Our question: among 10 films with (010) faces, which one has an ionisation energy of 6.97 eV, to within 0.10 eV? Each candidate is calculated separately with r2SCAN+D3(BJ)-ATM in the unnamed plane-wave code.

The following table collects the mean nearest-neighbour distance of each candidate from earlier calculations.

| candidate | crystal structure | film | mean nearest-neighbour distance (Å) |
|---|---|---|---|
| Ga2O3(010) | Pbcn | 5.0 Å | 1.8730 |
| Na2LiRh3O6(010) | C2/m | 9.4 Å | 2.0526 |
| ScIn2Cu3O6(010) | C2/m | 9.8 Å | 1.8888 |
| NbVO5(010) | Cm | 7.4 Å | 1.7266 |
| Y2ScInN4(010) | C2/m | 8.4 Å | 2.2180 |
| Al2SiGeO7(010) | Cm | 11.8 Å | 1.7048 |
| Ta2O5(010) | Cmmm | 13.0 Å | 1.9251 |
| SrCaZn4P4(010) | C2/m | 4.0 Å | 2.4513 |
| ZnHg2Te3(010) | – | 13 Å, Te at the surface | 2.6793 |
| HfSiO4(010) | Cmmm | 9.8 Å | 1.8467 |

Among films with (010) faces, earlier results show that the ionisation energy is mostly lower when the mean nearest-neighbour distance is larger. This guides our choice of candidate.

We start with Ta2O5(010). The calculation gives 5.89 eV.

The result is below the target. Following the rule of thumb, we move to a smaller mean nearest-neighbour distance and choose Al2SiGeO7(010) (1.7048 Å), which gives 7.39 eV.

A linear estimate from the last two results suggests a mean nearest-neighbour distance of about 1.7665 Å. Among the crystals still left, NbVO5(010) is nearest, at 1.7266 Å. Its result is 7.31 eV.

The result is above the target. Following the rule of thumb, we move to a larger mean nearest-neighbour distance and choose HfSiO4(010) (1.8467 Å), which gives 7.03 eV.

This crystal matches the target closely enough, and the search is complete.